The task was to find the pressure that brought the volume per atom of SiSn (wurtzite) to 27.278 Å³, within 0.080 Å³. Calculations were done with GFN1-xTB in tblite 0.8.0. The search was limited to the settings for which runs were possible, namely 0, 1, 2 and 4 GPa.

The first run, at 0 GPa, gave 27.502 Å³.

So far the value had been too high. As pressure lowers the volume per atom, the search continued at 1 GPa, where the result was 27.085 Å³.

Between the neighbouring settings 0 GPa and 1 GPa the result passed the target of 27.278 Å³, but both values were outside the tolerance. We therefore recorded 1 GPa, whose value of 27.085 Å³ was closest, and noted that a straight line between the two results reached the target at about 0.5 GPa.